Controlling the volume per atom of BaMg2Sb2 (P-3m1) through the pressure

Which pressure brings the volume per atom of BaMg2Sb2 (P-3m1) to 31.06 Å³, within 0.20 Å³, was established by successive LAK calculations with VASP 6.6.1. Only the settings 0, 1.5, 3 and 4.5 GPa can be examined, as the runs are restricted to these values.

At 0 GPa, the initial run yields 33.63 Å³.

It is known that pressure lowers the volume per atom. As the result so far was too high, the search continued with 3 GPa, yielding 31.41 Å³.

Since the change was in the right direction but too small, a run at 4.5 GPa follows, which gives 30.53 Å³.

Between 3 GPa and 4.5 GPa, two adjacent settings among those available, the result passes through the target of 31.06 Å³ without either one falling within the tolerance. Of these, 3 GPa is closer, at 31.41 Å³, and linear interpolation suggests the target would be met at about 3.6 GPa.